At what strain along [11-20] under uniaxial stress does MgIBr (P3m1) arrive at a transverse strain of 0.387 %, give or take 0.040 %? The search below answers this with PET-MAD-S 1.6+D3(BJ) calculations in UPET. Runs are available at -1.6, -0.8, +0.8 and +1.6 % and at no other settings.

The first run, at +0.8 %, gives −0.172 %.

So far the result is too low. Physics offers a guide here: a crystal that is stretched in one direction usually shrinks across it. Following that hint, the next run uses −1.6 % and yields 0.368 %.

That falls inside the tolerance, which brings the search to a close.